### Screening films that contain selenium for a wanted value of the ionisation energy

The task is to find, among 12 films that contain selenium, one with an ionisation energy of 5.77 eV ± 0.05 eV. Candidates are calculated one after another with PBE in VASP.

The mean nearest-neighbour distance of each candidate is known from earlier calculations and is listed in the table below.

\begin{tabular}{lrrr}
\hline
candidate & crystal structure & film & mean nearest-neighbour distance (Å) \\
\hline
InAuTeSe(11-20) & R3m & 4.5 Å & 2.6074 \\
Zn3Cd2SeS4(11-20) & R3m & 8.0 Å & 2.3780 \\
Ge2Sn2Te3Se(010) & Cm & 4.3 Å & 2.7675 \\
MgZnSeS(11-20) & P3m1 & 12.1 Å & 2.4019 \\
TlSe(101) & I4/mcm & 10.8 Å & 2.7863 \\
MnCdSe2(11-20) & R3m & 6.4 Å & 2.5309 \\
Zn3Te2Se(10-10) & – & 11 Å, Se at the surface & 2.5427 \\
Mg3Se2S(11-20) & P3m1 & 6.2 Å & 2.4691 \\
ZrSeS(110) & Imma & 5.3 Å & 2.4792 \\
Zn4HgTeSe4(100) & Imm2 & 6.3 Å & 2.4950 \\
Hg2TeSe(11-20) & R3m & 6.9 Å & 2.7080 \\
GaCuSe2(110) & I-42d & 8.0 Å & 2.3886 \\
\hline
\end{tabular}

The choice of candidates is guided by a trend seen in earlier results for films that contain selenium: where the mean nearest-neighbour distance is larger, the ionisation energy is mostly lower. Zn3Cd2SeS4(11-20) is calculated first, and its ionisation energy is 6.07 eV. Because the last result exceeds the target, Mg3Se2S(11-20) is taken next for its larger mean nearest-neighbour distance of 2.4691 Å. Its result is 5.92 eV. A linear estimate from the last two results places the target near a mean nearest-neighbour distance of 2.5602 Å. The closest remaining candidate is Zn3Te2Se(10-10), with 2.5427 Å, which yields 5.46 eV. From the last two points, a straight line suggests a mean nearest-neighbour distance of about 2.4931 Å. Among those left, Zn4HgTeSe4(100) is closest at 2.4950 Å. Its result is 5.37 eV. The rule of thumb fails for Zn4HgTeSe4(100), whose result moved away from the target. The mean nearest-neighbour distance is not all that counts, and further candidates are tried. Because the last result falls short of the target, ZrSeS(110) is taken next for its smaller mean nearest-neighbour distance of 2.4792 Å. Its result is 5.79 eV. This crystal is the one that was looked for, so the search ends here.